At what biaxial strain in the (001) plane does the minimum direct gap of ZrHf2SiO8 (I-4m2) come to 4.17 eV, within 0.01 eV? Calculations with PBEsol in GPAW answer this. Results are available solely for -1.5, -0.75, 0, +0.75 and +1.5 %.

The first run, at 0 %, gives 4.23 eV.

The value is too high, and one run does not show which way to go, so -1.5 % is tried next: 4.13 eV.

A linear estimate places the target at about -0.90 %. The run at the nearest setting, -0.75 %, yields 4.19 eV.

The target of 4.17 eV falls between the results of the neighbouring settings -1.5 % and -0.75 %, and the search ends without a setting that meets it. Linear interpolation suggests about -1.00 %. Of the two, -0.75 % is closer, with 4.19 eV.